The runs below search 12 crystals of three elements for one whose elastic constant C33 is 137.5 GPa, allowing 6.0 GPa either way. Each run covers one candidate and uses PBE in Quantum ESPRESSO.

The table below lists the volume per atom of each candidate, taken from earlier calculations.

| candidate | volume per atom (Å³) |
|---|---|
| NaHF2 (R-3m) | 12.6 |
| Rb5ICl4 (P4/mmm) | 39.8 |
| NaSbF4 (R-3m) | 15.1 |
| KYF4 (R-3m) | 16.5 |
| NaLaO2 (I4_1/amd) | 16.7 |
| RbLiH2 (P4/mmm) | 19.9 |
| CaAs2O6 (P-31m) | 12.1 |
| BaTiO3 (R3m) | 13.5 |
| GaIn2Sb3 (P3m1) | 34.4 |
| MgGeN2 (R-3m) | 9.7 |
| Ge2PbSe3 (P-3m1) | 25.0 |
| CaHfS3 (R32) | 23.7 |

Within crystals of three elements, previous results show an opposite trend between the two properties: as the volume per atom increases, the elastic constant C33 mostly decreases. The next candidate is chosen with this in mind.

For the first candidate, Ge2PbSe3, the calculation gives 88.5 GPa.

Too low, so the next choice is RbLiH2, whose volume per atom is smaller (19.9 Å³). The result is 34.2 GPa.

Contrary to the rule of thumb, RbLiH2 moved the result away from the target. The volume per atom alone does not decide the outcome, and the search goes on. To bring the result up, the search picks a crystal with a smaller volume per atom: MgGeN2 (9.7 Å³). It gives 414.5 GPa.

A linear estimate from the last two results places the target near a volume per atom of 17.1 Å³. The closest remaining candidate is NaLaO2, at 16.7 Å³. It gives 82.6 GPa.

By a linear estimate from the last two results, the target corresponds to a volume per atom near 15.5 Å³. The closest remaining candidate is NaSbF4 (15.1 Å³), which yields 57.5 GPa.

With NaSbF4, the result went the wrong way. This shows that the volume per atom is not the only factor, and the search continues from here. To bring the result up, the search picks a crystal with a smaller volume per atom: CaAs2O6 (12.1 Å³). It gives 139.2 GPa.

The search stops here, since this crystal is the one that was looked for.